Among 12 crystals that contain titanium, the question is which has a refractive index of 3.171, within 0.060. To answer it, candidates are calculated in turn with PBE in VASP 6.6.1. The table below lists the band gap of each candidate, taken from earlier calculations.

```json
[
  {"candidate": "ZrHfTi2O8 (Cmm2)", "band gap (eV)": 2.264},
  {"candidate": "ZrHfTiGeO8 (P2)", "band gap (eV)": 3.043},
  {"candidate": "Ca2ZrTiO6 (P4mm)", "band gap (eV)": 3.034},
  {"candidate": "TiO2 (Fd-3m)", "band gap (eV)": 3.231},
  {"candidate": "TiO2 (fluorite)", "band gap (eV)": 1.104},
  {"candidate": "Ba2SrTi3O9 (P3m1)", "band gap (eV)": 2.416},
  {"candidate": "TiGeO3 (cubic perovskite)", "band gap (eV)": 1.991},
  {"candidate": "TiO2 (R32)", "band gap (eV)": 3.486},
  {"candidate": "TiPtGe (half-Heusler)", "band gap (eV)": 0.866},
  {"candidate": "HfTiPb2O6 (Fm-3m)", "band gap (eV)": 2.407},
  {"candidate": "ZrTiGe2O6 (I4mm)", "band gap (eV)": 1.720},
  {"candidate": "Ti3GeO8 (Immm)", "band gap (eV)": 1.380}
]
```

To choose among the candidates, we use what earlier results for crystals that contain titanium show: a larger band gap mostly comes with a lower refractive index.

For Ba2SrTi3O9, the first candidate, the calculated refractive index is 2.378. The value is too low. A smaller band gap should help, so Ti3GeO8 (1.380 eV) is next. Its result is 2.655. That is too low, so the next candidate has a smaller band gap: TiPtGe, with 0.866 eV. It gives 4.454. A linear estimate from the last two results places the target near a band gap of 1.233 eV. The closest remaining candidate is TiO2 (fluorite), at 1.104 eV. It gives 3.180. This crystal is the one that was looked for, so the search ends here.